The question is which share of Co replaced by Ru gives AlCo (CsCl type) a distance to the site's neighbours of 2.5070 Å, allowing a deviation of 0.0005 Å. I answer it with VASP, at the PBE level. I can only run calculations at the following settings: 0, 6.25, 12.5 and 25 %.

The first run, at 0 %, gives 2.4692 Å. The first run used a setting at one end of the available range, and its result was too low. Only the settings on one side of it are left, so I run 6.25 % next. It gives 2.5054 Å.

I keep going the same way, to 12.5 %, since the last step did not go far enough. It yields 2.5067 Å. With this value inside the tolerance, the search is complete after three runs.

Below, in order of execution, are all the runs covered in this entry.

```
share replaced (%)  mean distance to neighbours (Å)
0                                            2.4692
6.25                                         2.5054
12.5                                         2.5067
```